For MgZnO2 (Pmma), we look for the biaxial strain in the (100) plane that brings the density to 4.47 g/cm³, to within 0.01 g/cm³, using MACE-MPA-0+D3(BJ) calculations in MACE 0.3.16. The available settings are limited to -2, -1, 0, +1 and +2 %.

We start at +1 %, which gives 4.42 g/cm³. So far the result is too low, and stretching a crystal usually lowers its density. That points to 0 %, and the run there gives 4.47 g/cm³. This result is within tolerance, and the search is done.